**The strain along [100] under uniaxial stress at which BPO4 (I-4) reaches a target minimum direct gap**

At which strain along [100] under uniaxial stress does the minimum direct gap of BPO4 (I-4) come to 10.845 eV, within 0.005 eV? We determine this with G0W0@PBEsol in VASP. Before these calculations, the crystal structures are relaxed with r2SCAN. Only the settings -0.5, 0, +0.5 and +1 % are open to calculation.

We start at +1 % and obtain 10.770 eV. A first result below the target at the outermost setting leaves only one direction open. The search therefore turns to 0 % and finds 10.847 eV. This is close enough to the target of 10.845 eV, which ends the search after two runs.